The question here is which strain along [001] under uniaxial stress gives SrCu2O2 (I4_1/amd) a uniaxial stress of −3.3 GPa, to within 0.3 GPa. Calculations with TM, run in VASP, are used to answer it. Calculations are available only at the following settings: -2, -1, +1 and +2 %.

A first calculation at +1 % returns 1.4 GPa.

Because more stretching needs more tensile stress, a result that is too high tells us which side to search next. The protocol takes −2 % and obtains −3.2 GPa.

That is within the tolerance, and no further run is needed.